The strain along [11-20] under uniaxial stress is sought at which Li2TaNbO6 (R3) has a density of 6.01 g/cm³ within 0.01 g/cm³. Each run is a PET-MAD-S 1.6 calculation in UPET 0.3.1. Calculations are available only at -0.8, 0, +0.8 and +1.6 %.

At 0 %, the first result is 6.07 g/cm³. So far the value is too high, and stretching a crystal usually lowers its density. This points to +0.8 %, which gives 6.04 g/cm³. The last two runs, joined by a straight line, reach the target at about +1.60 %. The run at +1.6 %, the nearest setting, yields 6.01 g/cm³. The target 6.01 g/cm³ is met within the tolerance, which ends the search after three runs.